The biaxial strain in the (100) plane at which Hf2TiCrN4 (P2/m) has a density of 10.07 g/cm³ (tolerance 0.01 g/cm³) is determined from a series of PET-OMat-S calculations with UPET. Calculations are available only at 0, +0.5, +1 and +1.5 %.

The first run, at 0 %, gives 10.13 g/cm³.
The result is too high. The next setting, +0.5 %, was taken on the side indicated by the fact that stretching a crystal usually lowers its density. It gave 10.07 g/cm³.
This meets the target within the tolerance. No further runs were made.